**On the pressure needed for a given band gap in ZrSi2GeO8 (C2/m)**

To find the pressure that brings the band gap of ZrSi2GeO8 (C2/m) to 5.236 eV within 0.004 eV, runs with HSE06@PBE in GPAW are made at several settings. Before these calculations, the structures were relaxed with another method, r2SCAN. Runs could be performed at 0, 2, 4, 6 and 8 GPa and at no other settings.

Starting at 0 GPa, the value obtained is 5.151 eV. With the first run placed at the extreme end of the range and its result too low, the search could only move in one direction. 2 GPa was therefore tried next, giving 5.175 eV. On a straight line through the two latest results, the target falls at about 7.1 GPa, and the run at 8 GPa, the nearest available setting, gives 5.234 eV. Since this is within the tolerance of the target value, the search was complete after three runs.